The maximum zone-centre phonon frequency without LO shift of crystals that contain germanium: a search for a target value

Our question: which of 14 crystals that contain germanium has a maximum zone-centre phonon frequency without LO shift of 525.6 cm⁻¹, within 30.0 cm⁻¹? We calculate the maximum zone-centre phonon frequency without LO shift for one candidate at a time, with LDA in CP2K.

From earlier calculations, we have the following values of bulk modulus.

\begin{tabular}{lrr}
\hline
candidate & structure & bulk modulus (GPa) \\
\hline
Ge2Sb2Se5 & P-3m1 & 51.96 \\
Si3Ge & P2/m & 91.44 \\
GeSnTeSe & R3m & 45.76 \\
Si3GeC2 & I-4m2 & 158.24 \\
MoGeO4 & Cmmm & 269.91 \\
Si3Ge5 & P-43m & 82.56 \\
Si7Ge & Pm & 94.02 \\
Ge7C & Pmn2\_1 & 86.24 \\
Ge2SnS3 & Cm & 49.22 \\
Si3Ge3N8 & R3 & 235.36 \\
Ge2SeS & R-3m & 72.42 \\
Si6GeSn5 & Cm & 58.02 \\
Sc2Ge2Se5 & P-3m1 & 45.48 \\
GeSnTeSe & Pmm2 & 44.76 \\
\hline
\end{tabular}

In earlier results for crystals that contain germanium, bulk modulus and maximum zone-centre phonon frequency without LO shift mostly rise together. So we pick candidates by their bulk modulus.

We begin with Ge2SeS. Its calculated maximum zone-centre phonon frequency without LO shift is 202.8 cm⁻¹. With the result below the target, the search moved to Si3GeC2, whose bulk modulus is higher at 158.24 GPa, and obtained 745.2 cm⁻¹. Since the value exceeds the target, the next candidate should have a lower bulk modulus. This is Si7Ge, at 94.02 GPa, which yields 507.9 cm⁻¹. That is our crystal. In total we made three runs.